**A crystal with a chosen volume per atom, picked from crystals that contain chlorine**

Target: a volume per atom of 27.56 Å³, within 0.80 Å³. Candidates: 10 crystals that contain chlorine. Each is calculated in turn with r2SCAN in the unnamed code.

The table lists the mean atomic mass of all candidates, known beforehand.

```
candidate,structure,mean atomic mass (u)
GaCl2,Pnna,46.9
KLiMnCl6,P312,34.9
CuCl,zinc blende,49.5
Li2ClF,P3m1,17.1
Na3ClO,Pm-3m,24.1
CdHClO,P6_3mc,41.2
Cs12Br5Cl3O2,R32,96.9
BaSrAsCl,P4/mmm,83.8
In4BrCl3,Cm,80.7
K4ICl3,Pm-3m,48.7
```

For crystals that contain chlorine, mean atomic mass and volume per atom mostly rise together: a higher mean atomic mass, a larger volume per atom. This guides which candidate comes next.

1. First candidate: CdHClO, with 15.12 Å³.
2. The result is below the target. In4BrCl3 has a higher mean atomic mass (80.7 u) and is tried next. It gives 30.46 Å³.
3. The result is above the target. K4ICl3 has a lower mean atomic mass (48.7 u) and is tried next. It gives 35.20 Å³.
4. For K4ICl3, the value moved the wrong way. The mean atomic mass is not the only factor. The search goes on. Since the value is above the target, GaCl2 is chosen next for its lower mean atomic mass of 46.9 u. It yields 27.78 Å³.

This is the one that was looked for, with the target of 27.56 Å³ met.